Target: an entropy at 298 K of 28.2 J/(K·mol of atoms) for LiBr (rock salt), within 0.5 J/(K·mol of atoms). Setting: pressure. Method: PBEsol in Quantum ESPRESSO. Calculations are available only at 0, 5, 10 and 15 GPa.

We start at 0 GPa. This gives 36.1 J/(K·mol of atoms). The search began at an end of the available settings. That result exceeds the target. The next candidate is 10 GPa, on the only side left. It yields 28.0 J/(K·mol of atoms). The target is reached within the tolerance. In total, two runs were made.